# Finding the pressure that gives SrBiNO2 (I4/mcm) a target lattice parameter a

I searched for the pressure at which the lattice parameter a of SrBiNO2 (I4/mcm) comes to 5.818 Å, with a tolerance of 0.007 Å, running PBEsol in GPAW. Keep in mind that I can only compute at 0, 2.5, 5 and 7.5 GPa.

First I tried 0 GPa. That gives 5.911 Å. So far the value is too high. We know that pressure usually shortens the lattice parameters, so the next setting I tried was 5 GPa. It gave 5.816 Å. This is close enough to 5.818 Å, so no further runs were needed. An interpolation between the runs puts the exact value of 5.818 Å at about 4.89 GPa.